Searching crystals of space group Cm for a chosen effective hole mass

Among 10 crystals of space group Cm, one with an effective hole mass of 1.24 mₑ, within 0.05 mₑ, is wanted. The calculations are done with PBEsol in VASP 6.6.1, candidate by candidate.

The table below collects the minimum direct gap of the candidates, taken from earlier calculations.

\begin{tabular}{lr}
\hline
candidate & minimum direct gap (eV) \\
\hline
Ge5Te2Se2S & 0.3 \\
ZnCdSe2 & 0.8 \\
Al5As4P & 1.8 \\
TaNbO5 & 2.8 \\
Ga5SbAs3P & 0.3 \\
Sc4InBN6 & 1.5 \\
Ta2O5 & 3.1 \\
GaIn4BP6 & 0.4 \\
Sc5InN6 & 1.8 \\
Zn3Cd3SeS5 & 1.2 \\
\hline
\end{tabular}

The choice of candidate is guided by earlier results for crystals of space group Cm, in which a larger minimum direct gap mostly came with a larger effective hole mass.

1. The first candidate is ZnCdSe2, with an effective hole mass of 0.20 mₑ.
2. The value lies below the target. We therefore choose a crystal with a larger minimum direct gap, namely Al5As4P (1.8 eV), which gives 0.26 mₑ.
3. Since the result is below the target, we look for a larger minimum direct gap. Ta2O5, at 3.1 eV, gives 2.28 mₑ.
4. Too high. The next choice is TaNbO5, with a smaller minimum direct gap of 2.8 eV, and it yields 1.22 mₑ.

This result meets the tolerance, so this crystal is the one we wanted.